A screen of crystals that contain gallium by formation energy

The goal was to find, among 15 crystals that contain gallium, a crystal with a formation energy of −0.1414 eV/atom, give or take 0.0200 eV/atom. Candidates were calculated one by one with PET-OMat-S in UPET 0.3.1. For each candidate, the mean nearest-neighbour distance was known from previous calculations. These values are collected in the following table.

| candidate | structure | mean nearest-neighbour distance (Å) |
|---|---|---|
| Ga4InBi5 | R3m | 2.815 |
| TiGa2Ag | I-4m2 | 2.747 |
| Ga3Sn | Cm | 2.598 |
| Ga2AgAsSeS | C222_1 | 2.435 |
| Ga2Cd3Pt3 | Pm | 2.637 |
| Ga2Re | P6_3/mmc | 2.528 |
| AlGa2N3 | C2/m | 2.082 |
| AlGaIn3Sb5 | R3m | 2.774 |
| MnGaPtRu | F-43m | 2.641 |
| AlGa3InN5 | Cm | 2.068 |
| AlGa2BN4 | Pm | 1.757 |
| Mn3Ga2Co6Sb | P-3m1 | 2.463 |
| Ga4As2PN | R3m | 2.268 |
| CaZrGa2Si2 | Imm2 | 2.567 |
| GaIn4Sb2As3 | R3m | 2.674 |

The choice of candidates drew on a pattern seen earlier in crystals that contain gallium: where the mean nearest-neighbour distance was larger, the formation energy was mostly higher as well. First came Ga2AgAsSeS, and its formation energy turned out to be −0.4071 eV/atom. That was too low, so the next candidate had a larger mean nearest-neighbour distance: TiGa2Ag, with 2.747 Å. It gave −0.1541 eV/atom. That was close enough to −0.1414 eV/atom, so this crystal was the one the search had been looking for. It took two runs.